Tuning the lattice parameter c of ZrTiAl2Sb2 (F222) by share of Sb replaced by As

The question addressed is which share of Sb replaced by As gives ZrTiAl2Sb2 (F222) a lattice parameter c of 9.45 Å to within 0.01 Å. The answer comes from a series of rev-vdW-DF2 calculations in CP2K. No runs can be made between the listed settings, which are 0, 8.33, 12.5 and 25 %.

The initial run is made at 0 % and returns 9.49 Å. With the starting setting at the edge of what is available and its result above the target, the search can only proceed in one direction. It moves to 8.33 %, where the calculation returns 9.47 Å. The linear estimate from the last two runs is about 16.7 %. Taking the nearest available setting, 12.5 %, the calculation gives 9.45 Å. The value is close enough to the target, and the workflow ends the search at this point.